Selecting among crystals that contain molybdenum by volume per atom

Among 12 crystals that contain molybdenum, we look for one with a volume per atom of 16.10 Å³, to within 0.30 Å³. Candidates are calculated one after another with PET-OMat-S in UPET.

For all candidates, the mean atomic mass is known in advance:

```
candidate          mean atomic mass (u)
Ta2NbMo3 (P4/mmm)                   124
TiMoC (I-4m2)                        52
Cs2TlMoF6 (Fm-3m)                    68
TaW2MoC4 (Amm2)                      87
WMo2N3 (P-6m2)                       70
NiMo (WC type)                       77
VMo2Si2N5 (R3m)                      37
WMoB (P3m1)                          97
CrMo7N8 (P3m1)                       52
TiMoC (P3m1)                         52
MoSi2C3 (P3m1)                       31
GaMo3 (Pm-3n)                        89
```

Earlier results for crystals that contain molybdenum show that those with a higher mean atomic mass mostly have a larger volume per atom. This guides the choice of the next candidate.

The first candidate is CrMo7N8, with a volume per atom of 9.91 Å³.

This is too low, so the next candidate has a higher mean atomic mass: WMoB, at 97 u. It gives 12.99 Å³.

The value falls short of the target. A crystal with a higher mean atomic mass is next, Ta2NbMo3 with 124 u, and it gives 16.87 Å³.

The search ends without a match. From the results so far and the rule that guided the search, the wanted crystal should have a mean atomic mass between 97 u and 124 u. None of the untried candidates falls in that range. The closest result is that of Ta2NbMo3, with 16.87 Å³.